## Search over biaxial strain in the (001) plane for a set density of SrSi2 (I4_1/amd)

The question is which biaxial strain in the (001) plane brings the density of SrSi2 (I4_1/amd) to 3.499 g/cm³, within 0.007 g/cm³. Calculations with PBEsol in GPAW answer it. Runs are possible only at -0.75, 0, +0.75 and +1.5 %.

The first run, at 0 %, gives 3.589 g/cm³. The value so far is too high. It is known that stretching a crystal usually lowers its density. This points to +1.5 %. The run there gave 3.502 g/cm³. The value falls inside the tolerance. The search took two runs in all.